For V2W2Te3S5 (Cm), we look for the biaxial strain in the (100) plane that gives a mean nearest-neighbour distance of 2.447 Å (within 0.001 Å). Calculations with PBE+D3(BJ) in the unnamed plane-wave code will tell us. We can only run the calculation at a fixed set of settings. These are -2.4, -1.2, 0, +1.2 and +2.4 %.

First try: 0 %. This gives 2.439 Å. Physics tells us that stretching a crystal usually moves its atoms apart. The value is too low, so we step to +2.4 %. The result is 2.456 Å. A linear estimate from the last two runs puts the target near +1.1 %. We take the closest setting we have, +1.2 %. The result is 2.447 Å. This is within the tolerance, and the search ends. In total we made three runs.